## Mean nearest-neighbour distance of Si (diamond) as a function of share of Si replaced by Ge

For Si (diamond), the mean nearest-neighbour distance is to be brought to 2.43 Å, within 0.01 Å, by choice of share of Si replaced by Ge. Each run is a calculation with Tersoff in LAMMPS 22 Jul 2025. Runs can be carried out at 0, 37.5, 50, 87.5 and 100 % and at no other setting.

At 100 %, the first run yields 2.45 Å.

The first run, made at the end of the available range, gave too high a value. This leaves the settings on one side only. Of these, 50 % is next, and it yields 2.40 Å.

A line through the last two points meets the target at about 80 %. The run at 87.5 %, the nearest setting, yields 2.42 Å.

The tolerance is met, so no further run is needed.